Among 13 crystals of space group P2_1/c that contain oxygen, I want the one whose band gap comes to 6.536 eV within 0.200 eV. The band gap is calculated with GLLB-SC in GPAW 26.7.0, candidate by candidate. Structure relaxation was done earlier, with r2SCAN. The candidates with their known mean atomic mass:

```
candidate  mean atomic mass (u)
GeSe2O6                   36.29
Ba2Sb2O5                  66.46
ScOF                      26.65
HfSnO4                    60.20
TaNO                      70.32
K6Si2O7                   26.85
NaCO2                     16.75
SnSiO4                    35.13
HfO2                      70.16
LiCO2                     12.74
NbSbO4                    46.44
ZrO2                      41.07
LiBO2                     12.44
```

I go by a trend from earlier results for crystals of space group P2_1/c that contain oxygen: the ones with a higher mean atomic mass mostly have a smaller band gap.

I begin with Ba2Sb2O5 and get 3.213 eV.

Since the value is too low, I pick K6Si2O7, whose mean atomic mass is lower at 26.85 u. Result: 7.923 eV.

Drawing a straight line through the last two points, I expect the target near a mean atomic mass of 38.51 u. I take GeSe2O6 (36.29 u) and get 6.431 eV.

This crystal meets the target of 6.536 eV, and the search is over.